The question was which of 14 crystals that contain selenium has a band gap of 1.456 eV, within 0.090 eV. I calculated the band gap one candidate at a time with mBJ in VASP. For the geometries, I used structures relaxed with PBE. For guidance I had the mean atomic mass of all candidates already, as in this table.

| candidate | mean atomic mass (u) |
|---|---|
| ZrSnSe2S2 (C2) | 72.00 |
| Cd3HgTe2Se2 (P3m1) | 118.87 |
| HgCdSe2 (P3m1) | 117.74 |
| Pb4Te3Se (R-3m) | 161.32 |
| NaCuSe (P4/nmm) | 55.17 |
| Li3PSe2S2 (Fmm2) | 34.23 |
| CsBSe3 (P2_1/c) | 76.13 |
| Mg2Cd3SeS4 (R3m) | 59.31 |
| Pb2TeSe (R-3m) | 155.24 |
| GeSe (rock salt) | 75.80 |
| KNaPt4Se3S3 (Cm) | 97.96 |
| Mg2Cd3Te4Se (R3m) | 97.52 |
| Zn2Hg2TeSe3 (Fmm2) | 112.06 |
| Zr3HfSe8 (Pmm2) | 90.33 |

To choose, I relied on what earlier results show for crystals that contain selenium: where the mean atomic mass is higher, the band gap is mostly smaller. Zn2Hg2TeSe3 came first and gave 0.888 eV. That is too low, so the next candidate needed a lower mean atomic mass: Zr3HfSe8, with 90.33 u. It gave 0.974 eV. To bring the value up, I chose ZrSnSe2S2, with a lower mean atomic mass of 72.00 u, and it gave 1.496 eV. Since this is within the tolerance, this crystal is the answer, found after three runs.